The task is to find the pressure that brings the density of NiAs (NiAs type) to 8.11 g/cm³, within 0.03 g/cm³. Calculations with PBEsol in SIESTA answer it. We restrict the search to 0, 5, 10 and 15 GPa, since the setup allows runs at these settings only.

The first result is 7.87 g/cm³, at 0 GPa. The current value is too low, and pressure raises the density. The next run therefore uses 10 GPa and returns 8.33 g/cm³.

A straight line through the last two runs reaches the target at about 5.2 GPa. The nearest available setting is 5 GPa, and it gives 8.11 g/cm³. The result matches 8.11 g/cm³ within the tolerance, and the search stops after three runs.

The next table summarizes all runs described above, in the order in which we carried them out.

\begin{tabular}{lr}
\hline
pressure (GPa) & density (g/cm³) \\
\hline
0 & 7.87 \\
10 & 8.33 \\
5 & 8.11 \\
\hline
\end{tabular}